# Finding the pressure that gives SnGeSiC (P3m1) a chosen mean nearest-neighbour distance

At which pressure does the mean nearest-neighbour distance of SnGeSiC (P3m1) reach 2.177 Å, to within 0.001 Å? Calculations with rev-vdW-DF2 in VASP 6.6.1 are used to find out. Calculations can be run only at the following settings: 0, 1, 2 and 3 GPa.

We begin at 1 GPa, which gives 2.172 Å.

The current value is too low. It is known that pressure usually brings the atoms closer together, so the appropriate next step is 0 GPa, for which the value is 2.177 Å.

Since this is close enough to 2.177 Å, the search ends at this point.